# Finding the biaxial strain in the (001) plane that gives CsBr (rock salt) a chosen minimum direct gap

The question: at which biaxial strain in the (001) plane does the minimum direct gap of CsBr (rock salt) reach 5.461 eV, within 0.007 eV? Calculations with HSE06 in VASP answer it. These calculations use structures that were relaxed with PBE. Runs are available only at -4.5, -3, -1.5 and 0 %.

At 0 %, the first run yields 5.403 eV. The first run used an extreme setting. Its value is too low. Only settings on one side remain. The next run uses -3 %. It gives 5.506 eV. A straight line through the last two runs reaches the target at about -1.7 %. The nearest available setting is -1.5 %. It gives 5.457 eV. This meets the target within the tolerance. The search took three runs.